**Density of W (bcc) as a function of biaxial strain in the (001) plane**

The question addressed here is at which biaxial strain in the (001) plane the density of W (bcc) comes to 19.41 g/cm³ within 0.03 g/cm³. Calculations with PBE in Quantum ESPRESSO provide the answer. Runs can be carried out at -3, -2, -1 and 0 %, and at no other setting.

Starting at 0 %, the calculation returns 18.96 g/cm³. Physical reasoning fixes the next step. The present value is too low, and stretching a crystal usually lowers its density, so the search continues with -1 %, giving 19.18 g/cm³. A straight line through the last two runs reaches the target at about -2.0 %. The nearest available setting is -2 %, which gives 19.42 g/cm³. The result therefore matches the target of 19.41 g/cm³ within the tolerance, and no further runs are needed.